Here it is shown how one of 15 crystals with the zinc-blende structure can be found with a volume per atom within 1.0 Å³ of 36.3 Å³. Each calculation is made with PBEsol in the unnamed plane-wave code and covers a single candidate.

For all candidates, the mean atomic mass is known in advance. It is given in the table below.

| candidate | mean atomic mass (u) |
|---|---|
| WTe | 155.72 |
| YP | 59.94 |
| BP | 20.89 |
| PbTe | 167.40 |
| MnS | 43.50 |
| BiB | 109.89 |
| BiTe | 168.29 |
| PbS | 119.63 |
| NaCl | 29.22 |
| ZnSe | 72.18 |
| NiSb | 90.23 |
| HfN | 96.25 |
| ScBi | 126.97 |
| WSi | 105.96 |
| NaI | 74.95 |

In earlier results for crystals with the zinc-blende structure, crystals with a higher mean atomic mass mostly showed a larger volume per atom. Candidates are therefore picked with this trend in mind.

First, PbTe is calculated, and a value of 46.8 Å³ is found.

The value is too high. The next candidate is therefore PbS, whose mean atomic mass of 119.63 u is lower, and 35.0 Å³ is found for it.

A linear estimate from the last two results gives a mean atomic mass of about 124.89 u for the target. Among those left, ScBi is nearest with 126.97 u. It gives 36.6 Å³.

The target, 36.3 Å³, is met within the tolerance, so the search ends with this crystal after three runs.